# A target elastic constant C33 among crystals of space group P-3m1 that contain iodine

Using PBE in VASP 6.6.1, I calculate the elastic constant C33 of one candidate at a time until one of 8 crystals of space group P-3m1 that contain iodine reaches 33 GPa, within 1 GPa. Earlier calculations give the volume per atom of each candidate, listed in the table below.

```
candidate  volume per atom (Å³)
Ag3IBr2                  26.307
KTlI2                    46.082
Na3ICl2                  26.685
CsLiI2                   41.179
Na3I2Cl                  30.545
CsTlI2                   52.492
CsNaI2                   46.166
CsKI2                    53.200
```

For crystals of space group P-3m1 that contain iodine, earlier results suggest that the elastic constant C33 is mostly lower where the volume per atom is larger. I let this guide the search.

First I calculate CsNaI2, which gives 24 GPa. The result lies below the target. Next I take Na3I2Cl, with a smaller volume per atom of 30.545 Å³, and obtain 28 GPa. To bring the value up, I go to a crystal with a smaller volume per atom: Ag3IBr2 (26.307 Å³). It gives 47 GPa. If I draw a straight line through the last two results, the target falls at a volume per atom of about 29.430 Å³. The closest remaining candidate is Na3ICl2, at 26.685 Å³, and it yields 33 GPa. This crystal meets the requirement, so no further candidates need to be checked.